I searched 16 crystals that contain scandium for a maximum zone-centre phonon frequency without LO shift of 691.22 cm⁻¹ within 20.00 cm⁻¹. The maximum zone-centre phonon frequency without LO shift of each candidate was computed individually with PET-OMat-S in UPET 0.3.1.

I list below the volume per atom of the candidates, as known from earlier calculations.

| candidate | structure | volume per atom (Å³) |
|---|---|---|
| ScInN2 | Cmmm | 12.29 |
| ScTiO3 | cubic perovskite | 11.41 |
| YSc2AlN4 | I4/mmm | 11.77 |
| Li12Sc4SO11 | Amm2 | 12.09 |
| ScTaInC | P-6m2 | 16.92 |
| ScAlP2 | R3m | 23.45 |
| Sc4In3N7 | C2/m | 12.18 |
| ScAl2InN4 | R3m | 10.34 |
| Sc2NiSe4 | spinel | 23.25 |
| Sc2GaIn2N5 | R3m | 11.79 |
| Y3Mg4Sc | Im-3m | 26.41 |
| ScAgSe2 | P4/mmm | 21.53 |
| Sc4Ga3N7 | Cm | 10.90 |
| KScGa8 | C2/m | 20.65 |
| ScVAs2 | R-3m | 18.17 |
| Sc3AlN | Pm-3m | 17.25 |

Earlier results for crystals that contain scandium show that those with a larger volume per atom mostly have a lower maximum zone-centre phonon frequency without LO shift, and I used this to guide the choice. A first calculation for YSc2AlN4 gave 538.08 cm⁻¹. To bring the value up, I chose ScAl2InN4, whose volume per atom is smaller at 10.34 Å³. Its result was 692.56 cm⁻¹. With this result inside the tolerance, this crystal is the one sought, found after two runs.